The question is which of 9 films with (11-20) faces that contain oxygen has an electron affinity of 4.558 eV, within 0.100 eV. The electron affinity is calculated with PBEsol in Quantum ESPRESSO 7.5, one candidate at a time. The table below lists the band gap of every candidate, taken from earlier calculations.

| candidate | crystal structure | film | band gap (eV) |
|---|---|---|---|
| AlGaIn2O6(11-20) | R-3 | 10.5 Å | 1.46 |
| Y2ScAlO6(11-20) | P-6m2 | 7.0 Å | 3.23 |
| TaCuO3(11-20) | R-3c | 5.2 Å | 2.03 |
| AlAgO2(11-20) | P6_3/mmc | 7.2 Å | 1.49 |
| SrCa3O4(11-20) | R-3m | 6.9 Å | 2.24 |
| ScZnAlO4(11-20) | R3m | 4.9 Å | 2.47 |
| AlAuO2(11-20) | R-3m | 7.2 Å | 0.67 |
| Ti2SiO3(11-20) | – | 8 Å, Si at the surface | 0.34 |
| GaCuO2(11-20) | P6_3/mmc | 5.9 Å | 0.80 |

Within films with (11-20) faces that contain oxygen, those with a larger band gap have mostly shown a smaller electron affinity in earlier results, and the selection follows this rule. First, AlGaIn2O6(11-20) is calculated, giving an electron affinity of 5.177 eV. With the result above the target, the search moves to a larger band gap and takes TaCuO3(11-20) (2.03 eV), which gives 3.670 eV. A linear estimate from the last two results places the target near a band gap of 1.69 eV. The closest remaining candidate is AlAgO2(11-20) (1.49 eV), which yields 3.741 eV. The results so far, read with the rule that directed the search, narrow the band gap of the wanted crystal to the range from 1.46 eV to 1.49 eV. No candidate not yet computed falls within it, so the search ends here after three runs. The best approach to the target of 4.558 eV was 5.177 eV, obtained for AlGaIn2O6(11-20).